The question is at which biaxial strain in the (11-20) plane the volume per atom of ZnTe (P6_422) reaches 25.59 Å³, within 0.05 Å³. Calculations with PET-MAD-S 1.6 in UPET answer it. Only the settings -3.6, -2.4, -1.2 and 0 % are available for runs.

Starting at 0 % gives a value of 25.95 Å³. The value so far is too high. It is known that stretching a crystal usually gives it more volume. The next setting is chosen on the side this points to. That setting is -1.2 %. It gives 25.57 Å³. This lies within the tolerance, and the search ends. A value of exactly 25.59 Å³ is expected near -1.14 %, by interpolation between the runs.